Selecting one of the bismuth-doped crystals by change in volume per atom

I looked among 12 bismuth-doped crystals for a change in volume per atom of 3.92 %, within 0.20 %. The change in volume per atom was calculated for one candidate after another, with PBEsol in VASP 6.6.1.

For each candidate, the distance to the site's neighbours is already known from earlier calculations. I collect these values in the following table.

```
candidate     crystal structure                      defect  mean distance to neighbours (Å)
Si                      diamond  Bi-doped, cell of 32 atoms                           2.6419
MoSiSn                   P3_212  Bi-doped, cell of 27 atoms                           2.8747
Sn4Pb2Te3Se3               P2/m  Bi-doped, cell of 24 atoms                           3.1001
Sr2HfTiO6                  I4/m  Bi-doped, cell of 40 atoms                           2.1637
NbO                       Pm-3m  Bi-doped, cell of 24 atoms                           2.2955
Si5GeN8                      Pm  Bi-doped, cell of 28 atoms                           2.1185
GeSn2Te4                    P-1  Bi-doped, cell of 35 atoms                           3.1146
Mg3Pb3SeS5                 P3m1  Bi-doped, cell of 48 atoms                           2.9032
SnP                   rock salt  Bi-doped, cell of 32 atoms                           2.8232
Sr2ZrTiO6                  I4/m  Bi-doped, cell of 40 atoms                           2.1772
SiGeO4                   C222_1  Bi-doped, cell of 24 atoms                           2.1065
ZrO2                   P4_2/nmc  Bi-doped, cell of 24 atoms                           2.2044
```

For bismuth-doped crystals, earlier results indicate that a larger distance to the site's neighbours mostly goes with a smaller value of change in volume per atom, and I chose the candidates with this in mind.

A first run for Bi-doped Mg3Pb3SeS5 gives -0.32 %. Too low, so I looked for a smaller distance to the site's neighbours and took Bi-doped Si5GeN8 (2.1185 Å). The result is 5.13 %. A straight line through the last two results puts the target at a distance to the site's neighbours of about 2.2927 Å. Of the remaining candidates, Bi-doped NbO comes nearest, at 2.2955 Å. It gives 3.78 %. This is the crystal sought, with a value that matches 3.92 % within the tolerance.